The task is to find the strain along [010] under uniaxial stress at which MgSn5O6 (Cm) has a band gap of 1.204 eV, to within 0.005 eV. The calculations use RPBE in GPAW. The crystal structures were relaxed beforehand with a different method, PBE. Keep in mind that runs are possible only at 0, +0.8, +1.6 and +2.4 %.

At +2.4 %, the starting point, the result is 1.309 eV. With the first run at one end of the range giving too high a value, the search can only continue toward the other end. The next step is +0.8 %, which yields 1.244 eV.

The linear estimate from the two latest results is about -0.18 %. The closest setting to that is 0 %, which gives 1.207 eV. At 0 % we get 1.207 eV, which meets the target of 1.204 eV. The search took three runs.

Here are the runs from this section once more, in the order in which they were done.

| strain (%) | band gap (eV) |
|---|---|
| 2.4 | 1.309 |
| 0.8 | 1.244 |
| 0 | 1.207 |